At what strain along [001] under uniaxial stress does the uniaxial stress of In2BSb3 (Imm2) reach -0.7 GPa, within 0.1 GPa? Calculations with PBE+D3(BJ) in CP2K answer the question. Runs were possible at a fixed set of values, namely -2.4, -1.2, +1.2 and +2.4 %.

The search begins at +1.2 %, which gives 0.7 GPa.

A known effect guides the next step: more stretching needs more tensile stress. The value so far is too high. So the search moves to -1.2 %. That run gives -0.7 GPa. That is within the tolerance, so the search ends here.